**Screening crystals of three elements for a target density**

One candidate at a time, the density is calculated with rVV10 in VASP until one of 10 crystals of three elements gives 6.3 g/cm³ within 0.1 g/cm³. The mean atomic mass is already known for each candidate:

| candidate | structure | mean atomic mass (u) |
|---|---|---|
| Ge2SeS | P2_1/m | 64.1 |
| TiTeS | P-6m2 | 69.2 |
| CuBSe2 | I-42d | 58.1 |
| Cd2TeSe | P4mm | 107.8 |
| TiFeI6 | R3 | 108.1 |
| W2TeS3 | P3m1 | 98.6 |
| CdPbS2 | P4/mmm | 95.9 |
| Ni2PtSi6 | P-3m1 | 53.4 |
| Ti3Te5Se | R3 | 95.6 |
| PtMoTe4 | P-6m2 | 133.6 |

Among crystals of three elements, those with a higher mean atomic mass have mostly had a higher density in earlier results. The choice follows this trend. First run on Ti3Te5Se: 5.8 g/cm³. Since the value is below the target, Cd2TeSe follows, with its higher mean atomic mass of 107.8 u. It gives 6.3 g/cm³. The target was 6.3 g/cm³, and this crystal meets it. Search stopped after two runs.